Which of 9 crystals of three elements has a minimum direct gap of 0.4 eV, within 0.1 eV? Candidates are calculated one by one, using LDA (VWN) in FLEUR. Structural relaxation was carried out separately, with PBEsol, prior to these calculations.

Each candidate's mean atomic mass is known in advance, as shown here.

```
candidate                  mean atomic mass (u)
LiAsF6 (R-3)                                 24
MgZnO2 (Cm)                                  30
Ge2TeSe (R3m)                                88
VCu3S4 (P-43m)                               46
Zn2TeSe (R3m)                                84
Zr3Ge3N8 (R-3m)                              43
LuGaO3 (R3c)                                 59
CsLaS2 (R-3m)                                84
TiGeO3 (cubic perovskite)                    34
```

Among crystals of three elements, a higher mean atomic mass has generally gone with a smaller minimum direct gap in earlier results, and the search is steered accordingly.

The first calculation, for Zr3Ge3N8, yields 1.4 eV. The value exceeds the target. We therefore moved to LuGaO3, whose mean atomic mass is higher at 59 u, and obtained 3.5 eV. LuGaO3 went the wrong way, against the expected trend. Evidently the mean atomic mass does not decide the matter alone. Since the value is too high, the search moves to a higher mean atomic mass and takes Ge2TeSe (88 u), which yields 0.4 eV. The result lies within tolerance of the target of 0.4 eV, so the search closes with this crystal.